Search among point defects in crystals that contain boron for a target substitution energy

Which of 13 point defects in crystals that contain boron has a substitution energy of 2.776 eV, within 0.200 eV? Candidates are run in turn with r2SCAN in GPAW 26.7.0. Earlier calculations give the following values of distance to the site's neighbours for the candidates.

| candidate | crystal structure | defect | mean distance to neighbours (Å) |
|---|---|---|---|
| BaB6 | Pm-3m | Sr-doped, cell of 28 atoms | 3.1274 |
| B5As2P3 | Imm2 | S-doped, cell of 30 atoms | 2.0239 |
| B3AsP2 | Pmm2 | Ge-doped, cell of 24 atoms | 2.2722 |
| TiB2 | P6/mmm | Sc-doped, cell of 24 atoms | 2.4175 |
| BN | wurtzite | S-doped, cell of 36 atoms | 1.7948 |
| GaB2As3 | P3m1 | C-doped, cell of 24 atoms | 2.1496 |
| B6P | R-3m | Si-doped, cell of 28 atoms | 1.9727 |
| TaB2 | P6/mmm | Nb-doped, cell of 24 atoms | 2.4398 |
| HfB2 | P6/mmm | Sc-doped, cell of 24 atoms | 2.5115 |
| B2PN | P-4m2 | Se-doped, cell of 32 atoms | 1.9987 |
| AlBSb2 | R3m | Ge-doped, cell of 28 atoms | 2.7469 |
| AlB2 | P6/mmm | Zn-doped, cell of 24 atoms | 2.4010 |
| SrB6 | Pm-3m | Ca-doped, cell of 56 atoms | 3.0714 |

In earlier results for point defects in crystals that contain boron, distances to the site's neighbours and substitution energies mostly moved in opposite directions: a larger distance to the site's neighbours, a lower substitution energy. This trend guides the selection here.

1. The search begins with C-doped GaB2As3, for which the result is 2.986 eV.
2. The value exceeds the target. Next is Ge-doped B3AsP2, which has a larger distance to the site's neighbours (2.2722 Å). Result: 2.864 eV.

The search ends here with this crystal. Total: two runs.